### Matching a target bulk modulus among crystals of two elements

Among 12 crystals of two elements, which one reaches a bulk modulus of 52 GPa, within 7 GPa? Calculations with PET-OMAD-S in UPET go through them one at a time.

Earlier calculations already give the volume per atom of each candidate:

```
candidate    structure  volume per atom (Å³)
SrIr2      cubic Laves                 18.56
NbAl3           I4/mmm                 15.66
SnC        zinc blende                 15.94
Ge3C             P-4m2                 16.80
InN        zinc blende                 15.54
Sn9C                Cm                 29.94
GaMo3            Pm-3n                 14.80
MoO3              Cmcm                 14.11
MnFe            P4/mmm                 10.08
YSe          rock salt                 23.02
LiAg         CsCl type                 15.00
Ba2Sb           I4/mmm                 41.23
```

Among crystals of two elements, a larger volume per atom has mostly gone with a lower bulk modulus in earlier results. That is used here to pick candidates.

Candidate one is YSe, and it gives 77 GPa. Too high, so the next pick has a larger volume per atom. That is Sn9C, at 29.94 Å³, and it comes out at 48 GPa. This crystal meets the target, so the search is done.